We want to find, among 11 crystals of space group P-3m1, one with a density of states near the Fermi level of 0.24 states/eV per atom give or take 0.03 states/eV per atom. Each candidate is calculated in turn using FLEUR with LDA. We started from structures that had been relaxed with rVV10.

To guide the choice, here is the known mean atomic mass of each candidate.

```
candidate  mean atomic mass (u)
NbSn2S6                   58.08
CrGa2S4                   45.67
TaSnSe2S2                 86.95
B2PN                      16.65
Ga2CuS4                   47.32
HfVS4                     59.61
ReSnSe2S2                 87.83
Ga2Ge2Te5                102.52
ReTeSe                   130.93
Ba2Bi2Te5                147.85
VSnS4                     49.65
```

Previous results for crystals of space group P-3m1 show density of states near the Fermi level mostly increasing with mean atomic mass, so the candidates are chosen with that in mind.

1. Our first calculation is for ReTeSe, with a result of 1.13 states/eV per atom.
2. We need to come down, so we try B2PN, whose mean atomic mass of 16.65 u is lower. The calculation gives 0.10 states/eV per atom.
3. A straight line through the last two results puts the target at a mean atomic mass of about 32.18 u. Of the candidates left, CrGa2S4 comes nearest with 45.67 u, and it gives 0.59 states/eV per atom.

The search ends here without a match. Based on the results so far and the rule that guided the search, the wanted crystal should have a mean atomic mass between 16.65 u and 45.67 u, but none of the untried candidates falls in that range. The closest result came from B2PN, at 0.10 states/eV per atom.